The aim here is to find the biaxial strain in the (001) plane at which the density of BaSrTi2O6 (Pm) reaches 5.374 g/cm³, to within 0.006 g/cm³. This was done with calculations using PBE in VASP. In practice, runs were possible at the following settings and no others: -1.2, 0, +1.2 and +2.4 %.

The search began with a run at 0 %, giving 5.357 g/cm³.

It is known that stretching a crystal usually lowers its density. As the result up to this point was too low, this pointed towards -1.2 %, which gave 5.375 g/cm³. As this falls within the tolerance, no further runs were needed.